Among 10 crystals of space group Cmmm that contain silicon, I look for one whose formation energy is -0.673 eV/atom within 0.060 eV/atom. Each candidate gets its own PBE calculation in GPAW.

I list below the known volume per atom of the candidates, as obtained in earlier calculations.

```
candidate	volume per atom (Å³)
Si2GeSnO8	9.565
CoNi3Si8	13.243
HfNbCo4Si4	13.179
ZrHfCo4Si4	13.522
SnSiO4	10.214
HfTiSi2	16.258
TaSi	15.862
SiGeO4	8.927
SiTeO4	11.233
CoPt3Si8	15.491
```

The choice follows what earlier results show for crystals of space group Cmmm that contain silicon, namely that the formation energy tends to rise with the volume per atom. The first candidate is SnSiO4, with a formation energy of -1.960 eV/atom. Below the target. A crystal with a larger volume per atom comes next, CoPt3Si8 with 15.491 Å³, giving -0.427 eV/atom. Too high, so I move to a smaller volume per atom and pick CoNi3Si8 (13.243 Å³). The result is -0.401 eV/atom. The result for CoNi3Si8 moved away from the target, against the rule of thumb, so the volume per atom is not all that counts. I continue the search. Since the result is too high, HfNbCo4Si4 follows, its volume per atom being smaller at 13.179 Å³. It gives -0.641 eV/atom. The result lies within the tolerance, so this crystal is the one sought.